I looked for a crystal among 10 crystals of space group Cmmm with a maximum zone-centre phonon frequency without LO shift of 511 cm⁻¹, give or take 20 cm⁻¹. Each candidate was calculated in turn with PET-OMat-S in UPET 0.3.1.

Earlier calculations already give the mean nearest-neighbour distance for all candidates. Here they are:

| candidate | mean nearest-neighbour distance (Å) |
|---|---|
| HfTiCo4Si4 | 2.3525 |
| InMoO4 | 2.0021 |
| TaV4FeO12 | 1.9377 |
| NbMo | 2.7853 |
| VW3 | 2.6774 |
| TiNi2RuSi8 | 2.3796 |
| CrPt5 | 2.7191 |
| Al6CuPt3Rh2 | 2.6378 |
| BaNi3O4 | 2.0155 |
| Ga2AgAs2 | 2.6985 |

The choice follows a trend seen earlier among crystals of space group Cmmm, where a larger mean nearest-neighbour distance mostly goes with a lower maximum zone-centre phonon frequency without LO shift. I started with NbMo, which gives 233 cm⁻¹. That is too low, so next is a crystal with a smaller mean nearest-neighbour distance: TiNi2RuSi8, with 2.3796 Å. It gives 380 cm⁻¹. By a straight line through the two latest results, the target lies near a mean nearest-neighbour distance of 2.0181 Å. So next is BaNi3O4, at 2.0155 Å: 636 cm⁻¹. That is too high, so next is a crystal with a larger mean nearest-neighbour distance: HfTiCo4Si4, with 2.3525 Å. It gives 517 cm⁻¹. This is the crystal I was looking for, so the search ends here.